At what biaxial strain in the (110) plane does ZnAg2SnS4 (I-42m) reach a density of 4.82 g/cm³, to within 0.01 g/cm³? Calculations with PET-MAD-S 1.6 in UPET answer this. The set of possible runs is fixed: -1.5, -0.75, 0, +0.75 and +1.5 %.

At 0 %, the first value obtained is 4.78 g/cm³. The value so far is too low. Since stretching a crystal usually lowers its density, the next run moves to -1.5 %, which gives 4.85 g/cm³.

A straight line through the last two runs reaches the target at about -0.86 %. The nearest available setting is -0.75 %, which gives 4.82 g/cm³. That is close enough to the target of 4.82 g/cm³, and the search stops after three runs.